### Tuning the density of Tc (hcp) by pressure

Calculations with PBE in SIESTA 5.4.2 are used to find the pressure that brings the density of Tc (hcp) to 11.341 g/cm³, within 0.030 g/cm³. Calculations can be done at 0, 5, 10 and 20 GPa and at no other setting.

A first calculation at 0 GPa yields 11.176 g/cm³. It is known that pressure raises the density. With the current value too low, the search continues at 5 GPa, which yields 11.355 g/cm³. This agrees with 11.341 g/cm³ to within the tolerance, and the search is complete.